An elastic constant C12 of 87.64 GPa, within 1.00 GPa, is sought among 11 crystals with the half-Heusler structure that contain silver. The elastic constant C12 of each candidate is obtained separately from a PET-OMAD-S calculation in UPET 0.3.1. The table below lists the formation energy for each candidate, taken from earlier calculations.

```
candidate  formation energy (eV/atom)
ZnAgSb                          0.086
MgAgSb                         -0.248
InAgAu                         -0.041
MgAgBi                         -0.153
CdAgSb                          0.015
MgAgP                          -0.182
ScAgSn                         -0.505
GaAgC                           1.085
MgAgSn                         -0.196
AlCuAg                          0.109
MgAgAs                         -0.225
```

For crystals with the half-Heusler structure that contain silver, earlier calculations indicate that where the formation energy is higher, the elastic constant C12 is mostly higher as well. This trend steers the search. The crystal MgAgBi comes first, and its elastic constant C12 turns out to be 47.81 GPa. To bring the result up, a crystal with a higher formation energy is needed, and GaAgC, with a formation energy of 1.085 eV/atom, gives 101.24 GPa. The value is too high, which points to a lower formation energy. The next choice, AlCuAg at 0.109 eV/atom, yields 87.68 GPa. This result lies within the tolerance, and the crystal is the one sought.